The aim is to find, among 11 point defects in crystals that contain arsenic, one with a defect formation energy of 1.381 eV within 0.100 eV. Candidates are calculated one by one using SevenNet-0+D3(BJ) in SevenNet.

The candidates and their maximum shift of a host atom, as found in earlier calculations, are as follows.

```
candidate     crystal structure                                                                 defect  max. shift of a host atom (Å)
B5As2P3                     R3m                                      Li interstitial, cell of 41 atoms                           0.11
Al5GaAs3P3                 P3m1                             Al vacancy (site 2 of 5), cell of 47 atoms                           0.39
Al3In2As5                  Imm2                                           In vacancy, cell of 29 atoms                           0.48
Al2Ga3BSb5As                 Cm                                       B interstitial, cell of 25 atoms                           0.80
AlInAsP                     R3m                   As vacancy (next to 3 Al and 1 In), cell of 31 atoms                           1.30
In6As5P                      Cm                      In-on-As antisite (site 4 of 5), cell of 36 atoms                           0.13
Ga5Sb2As3                   R3m                             Ga vacancy (site 5 of 5), cell of 29 atoms                           0.36
Al2In3As2P3                 R3m                            As vacancy (next to 4 Al), cell of 29 atoms                           0.58
ZnGeAs2                   I-42d                                           Zn vacancy, cell of 31 atoms                           0.32
In3As2P                   I-4m2  As vacancy, −1.5% biaxial strain in the (001) plane, cell of 29 atoms                           0.56
Ga3AlAs4                     Pm                                      Li interstitial, cell of 33 atoms                           0.06
```

Earlier results for point defects in crystals that contain arsenic show that those with a larger maximum shift of a host atom mostly have a higher defect formation energy, and this guides the choice of the next candidate.

The first candidate is the Li interstitial in B5As2P3, with a calculated defect formation energy of 0.259 eV. Since the value is too low, the Al vacancy in Al5GaAs3P3 is tried next because of its larger maximum shift of a host atom of 0.39 Å. Its result is 3.131 eV. From the last two results, a linear estimate places the target at about 0.22 Å in maximum shift of a host atom. Among those left, the In-on-As antisite in In6As5P is nearest, with 0.13 Å, and returns 1.333 eV. That matches the target within the tolerance, and the search stops.